Which of these 11 crystals that contain titanium comes to a density of 6.597 g/cm³ within 0.300 g/cm³? Candidates are taken one at a time, with PBEsol+D3(BJ) calculations in GPAW 26.7.0.

Each candidate's mean atomic mass is already on hand and is given in the table below.

| candidate | mean atomic mass (u) |
|---|---|
| TiW (Cmmm) | 115.9 |
| TiSi (Cmmm) | 38.0 |
| Ti3Si (Fm-3m) | 42.9 |
| TiPt3 (Cu3Au type) | 158.3 |
| TiO (WC type) | 31.9 |
| TiAl3 (Pmm2) | 32.2 |
| ZrTiN2 (P4/mmm) | 41.8 |
| TiO (Pm-3m) | 31.9 |
| TiPd (CsCl type) | 77.1 |
| TiSe (NiAs type) | 63.4 |
| TiAl (CsCl type) | 37.4 |

The choice is steered by earlier results for crystals that contain titanium, in which mean atomic mass and density mostly rise together, a higher mean atomic mass going with a higher density. Starting with TiAl3: 3.502 g/cm³. Since that is too low, TiSe is run next for its higher mean atomic mass (63.4 u). It gives 6.653 g/cm³. This crystal is the one sought, and the search ends.